In this protocol the pressure is varied until the lattice parameter b of AlGa7N8 (Cm), calculated with r2SCAN in VASP 6.6.1, matches 3.1388 Å within 0.0020 Å. Only the settings 0, 2, 4, 6 and 8 GPa are admissible in the runs, which means that the search proceeds over these values alone.

At 0 GPa, the starting point of the search, the result is 3.1780 Å. As the current result is too high and pressure usually shortens the lattice parameters, the search continues on the side this indicates, with 4 GPa. That run gives 3.1577 Å. From a straight line through the last two points, the target should lie at about 7.7 GPa. The closest setting that can be used is 8 GPa, which yields 3.1389 Å. This lies within the tolerance around the target of 3.1388 Å, so the search ends here after three runs.

The complete sequence of runs, from the first to the last, is given in the following table.

| pressure (GPa) | b (Å) |
|---|---|
| 0 | 3.1780 |
| 4 | 3.1577 |
| 8 | 3.1389 |